The question was at which strain along [001] under uniaxial stress the band gap of Si2N2O (Cmc2_1) reaches 5.405 eV, within 0.005 eV. I answered it with PBEsol+D3(BJ) calculations in SIESTA. Keep in mind that the calculations can only be done at -1, 0, +1 and +2 %.

I started at 0 %, which gave 5.389 eV. The value was below the target, so I added a run at +2 % to see the direction. That gave 5.273 eV. On the other side, at −1 %, the result was 5.414 eV, after the last step had gone the wrong way. Neither of the adjacent settings −1 % and 0 % gets within the tolerance, although 5.405 eV lies between what they give. The best of them is −1 %, with 5.414 eV. By linear interpolation the target would be reached at about −0.6 %, which is not one of the available settings.